The aim of this search is to identify, among 14 crystals of space group Cmmm, one whose formation energy equals -1.248 eV/atom to within 0.100 eV/atom. Each candidate was calculated individually with VASP 6.6.1 at the PBE level. Each candidate's mean nearest-neighbour distance is already known from earlier calculations, and the values are tabulated as follows.

| candidate | mean nearest-neighbour distance (Å) |
|---|---|
| HfTi3S8 | 2.39 |
| VBrN | 2.12 |
| HfNb | 2.95 |
| TiTeO4 | 2.02 |
| TiGeO4 | 1.93 |
| LiGaO2 | 1.89 |
| Co2NiPt | 2.56 |
| LiZr2InNi | 2.64 |
| Sc3InN4 | 2.26 |
| TiNb2Co9 | 2.54 |
| TaW | 2.79 |
| TiNbV2O8 | 1.96 |
| AlCu2Ag | 2.65 |
| HfMo | 2.79 |

Previous results for crystals of space group Cmmm show a general tendency for the formation energy to be higher when the mean nearest-neighbour distance is larger, and candidates were chosen with this in mind.

We began with AlCu2Ag, obtaining a formation energy of -0.071 eV/atom. This is too high, so a crystal with a smaller mean nearest-neighbour distance was chosen next: Sc3InN4, with a mean nearest-neighbour distance of 2.26 Å. It gives -1.324 eV/atom. The search thus ends with this crystal, whose value agrees with the target of -1.248 eV/atom within the tolerance.